We want the Debye temperature of OsSi (CsCl type) to be 479.2 K, within 4.0 K. The question is which share of Os replaced by Ru gives this. Calculations with PBEsol in VASP answer it. Only the following settings can be computed: 0, 25, 50, 75 and 100 %.

Start with 25 %. The calculation returns 463.4 K. We are too low, but one run cannot show the way. The next run is at 75 %. It gives 503.1 K. Fit a straight line to the last two points. The target falls at about 45 %. So the next run is at 50 %. It gives 479.7 K. This value is close enough to the target of 479.2 K. The search stops here.